Search for a target minimum direct gap among crystals that contain aluminium

To find which of 10 crystals that contain aluminium had a minimum direct gap of 1.37 eV (tolerance 0.10 eV), I calculated the minimum direct gap candidate by candidate using the unnamed code with r2SCAN+D4.

Values of mean nearest-neighbour distance for all candidates were available from earlier calculations, as follows:

```
candidate   structure  mean nearest-neighbour distance (Å)
MgAlGaSe4         I-4                               2.4224
GaAlSb2           R3m                               2.6514
AlIn3Se4           P1                               2.5465
GaAlP2            R3m                               2.3581
AlInCd2O5    P6_3/mmc                               2.0369
AlB3N4           Imm2                               1.4946
AlN          wurtzite                               1.8830
GaAlAs2         P-4m2                               2.4467
Al4Te2SeS        P3m1                               2.5178
Al4BiSbAs2        R3m                               2.5213
```

I relied on a trend seen in earlier results for crystals that contain aluminium: a larger mean nearest-neighbour distance mostly came with a smaller minimum direct gap.

The search began with MgAlGaSe4, for which I got 2.97 eV. The result was above the target, so the next candidate needed a larger mean nearest-neighbour distance. I chose GaAlSb2 (2.6514 Å), which gave 0.72 eV. Joining the last two results with a straight line gave about 2.5852 Å for the mean nearest-neighbour distance needed. I picked AlIn3Se4 (2.5465 Å), the nearest one left, and got 1.89 eV. No untried candidate had a mean nearest-neighbour distance between 2.5465 Å and 2.6514 Å, which is where the results and the search rule placed the crystal we were after. I closed the search at that point. The closest value came from AlIn3Se4, at 1.89 eV.